For Y2AlBN4 (Cm), we search for the pressure that gives a change in volume per atom of -2.71 % within 0.30 %, using MACE-MPA-0 in MACE. Runs exist only at the following settings: 2.5, 5, 7.5 and 10 GPa.

The search begins at 10 GPa, which gives -8.40 %. A value that is too low at the outermost setting leaves only one direction open. The search therefore tries 5 GPa next and obtains -4.61 %.

A straight line through the last two runs reaches the target at about 2.5 GPa. The nearest available setting is 2.5 GPa, which gives -2.50 %. With this result inside the tolerance, the search is complete.